AlP (zinc blende): in-plane stress against biaxial strain in the (110) plane

Target: in-plane stress of AlP (zinc blende) equal to -1.40 GPa ± 0.30 GPa, varying the biaxial strain in the (110) plane. Method: PET-OMAD-S, run in UPET. Runs can be performed at -1.6, -0.8, +0.8 and +1.6 %, and at no other setting.

Run 1: at +1.6 %, result 2.59 GPa. It is known that more stretching needs more tensile stress. With the present value too high, the next run uses -0.8 % and gives -1.31 GPa. The tolerance is met, and no further runs are needed. The search took two runs.